In this section I look for the pressure that brings the mean nearest-neighbour distance of VCuBr2F (P2/m) to 2.311 Å, within 0.003 Å, with calculations done in VASP at the r2SCAN level. Only the settings 0, 2.5, 5 and 10 GPa were available for the runs.

I started with a run at 0 GPa, which gives 2.333 Å.
It is known that pressure usually brings the atoms closer together. As the current value was too high, this pointed towards 2.5 GPa, and that run returned 2.312 Å.
That is within the tolerance, so this run concluded the search.